Which of these 10 films that contain zirconium reaches a density of states near the Fermi level of 0.54 states/eV per atom, within 0.02 states/eV per atom? We find out by running r2SCAN in the unnamed plane-wave code on one candidate after another.

The table lists the mean nearest-neighbour distance of each candidate, as known from earlier calculations.

\begin{tabular}{lrrr}
\hline
candidate & crystal structure & film & mean nearest-neighbour distance (Å) \\
\hline
YZrN2(11-20) & R-3m & 13.2 Å & 2.2496 \\
ZrHf2TiN4(010) & C2/m & 7.9 Å & 2.1056 \\
Zr3Ti3SiGe2(10-10) & P-62m & 18.2 Å & 2.6651 \\
ZrC(110) & rock salt & 6.6 Å & 2.1736 \\
ZrNbN2(11-20) & P-6m2 & 7.7 Å & 2.1222 \\
ZrTiNbN3(010) & Imm2 & 6.6 Å & 2.1220 \\
ZrHfSn(10-10) & P-62m & 20.0 Å & 2.9121 \\
ZrOs(110) & CsCl type & 13.9 Å & 2.7703 \\
Zr6GeBi2(10-10) & P-62m & 13.2 Å & 2.8484 \\
ZrTiSi2(010) & Pmn2\_1 & 20.3 Å & 2.5197 \\
\hline
\end{tabular}

Earlier results give a guide for films that contain zirconium: when the mean nearest-neighbour distance is larger, the density of states near the Fermi level is mostly higher as well. First up is ZrC(110), with a density of states near the Fermi level of 0.17 states/eV per atom. The value is too low. Going to a larger mean nearest-neighbour distance, the next candidate is ZrOs(110) at 2.7703 Å, giving 0.54 states/eV per atom. This crystal meets the target, and we stop after two runs.